The aim is to find, among 10 crystals of space group I-42d, a crystal whose minimum optical phonon frequency is 72.77 cm⁻¹ within 4.00 cm⁻¹. Each candidate is calculated in turn with PBEsol in GPAW 26.7.0.

For all candidates, the mean atomic mass is known in advance, as listed below.

```
candidate,mean atomic mass (u)
Hg2SeS,128
Ga2GeS,61
SiS2,31
GaAgSe2,84
MgSiP2,29
GaCuS2,49
ZnGeSb2,95
CdSiBi2,140
CdSnAs2,95
ZnSiAs2,61
```

Earlier results for crystals of space group I-42d show that those with a higher mean atomic mass mostly have a lower minimum optical phonon frequency. This guides the choice among the candidates.

Starting with CdSnAs2, the result is 40.56 cm⁻¹. Since the value is too low, Ga2GeS is taken next for its lower mean atomic mass of 61 u. The result is 69.77 cm⁻¹. This crystal meets the target within the tolerance. The search is complete.